We look among 9 crystals of space group P6_3/mmc for a shear modulus of 12 GPa within 1 GPa, calculating one candidate after another with WC in SIESTA.

Known mean nearest-neighbour distances of the candidates, from earlier calculations:

```json
[
  {"candidate": "BaAgBi", "mean nearest-neighbour distance (Å)": 3.123},
  {"candidate": "LuMg2", "mean nearest-neighbour distance (Å)": 3.226},
  {"candidate": "Li3P", "mean nearest-neighbour distance (Å)": 2.492},
  {"candidate": "Si", "mean nearest-neighbour distance (Å)": 2.361},
  {"candidate": "Li3As", "mean nearest-neighbour distance (Å)": 2.556},
  {"candidate": "Pd", "mean nearest-neighbour distance (Å)": 2.741},
  {"candidate": "Li3Sb", "mean nearest-neighbour distance (Å)": 2.705},
  {"candidate": "C", "mean nearest-neighbour distance (Å)": 1.548},
  {"candidate": "Li2S", "mean nearest-neighbour distance (Å)": 2.489}
]
```

For crystals of space group P6_3/mmc, earlier results link a larger mean nearest-neighbour distance mostly to a lower shear modulus. The next candidate is picked accordingly.

Start with C: 513 GPa.

Too high, hence BaAgBi, with mean nearest-neighbour distance 3.123 Å, which is larger. It gives 26 GPa.

A linear estimate places the target near a mean nearest-neighbour distance of 3.168 Å. Of the remaining candidates, LuMg2 (3.226 Å) is closest and yields 13 GPa.

The result meets 12 GPa within the tolerance, and this crystal is the one looked for.